We want to find the share of Se replaced by S that brings the lattice parameter a of Ag4TeSe5 (I4/m) to 8.81 Å, with a tolerance of 0.02 Å, using PET-OMat-S calculations in UPET. Runs are available only at 0, 40, 60, 80 and 100 %, and no intermediate settings may be used.

The first run, at 60 %, gives 8.71 Å. The result falls short of the target. To learn which way to go, we add a run at 40 %, which yields 8.82 Å.

This falls within the tolerance, and with it the search ends after two runs in all. An interpolation between the runs places the exact value of 8.81 Å at about 41.8 %.